Which pressure brings the volume per atom of TiRu (CsCl type) to 13.74 Å³, within 0.03 Å³? PBEsol calculations in ABINIT 10.8.3 give the answer. Runs are possible only at 0, 2.5, 5, 7.5 and 10 GPa.

First run at 0 GPa: 14.17 Å³.

The current result is too high. This points to 2.5 GPa, because pressure lowers the volume per atom, and the run at 2.5 GPa gives 14.02 Å³.

Drawing a straight line through the last two results puts the target near 7.2 GPa. The closest available setting is 7.5 GPa, which gives 13.75 Å³.

This meets the target of 13.74 Å³ within tolerance, and no further runs are needed.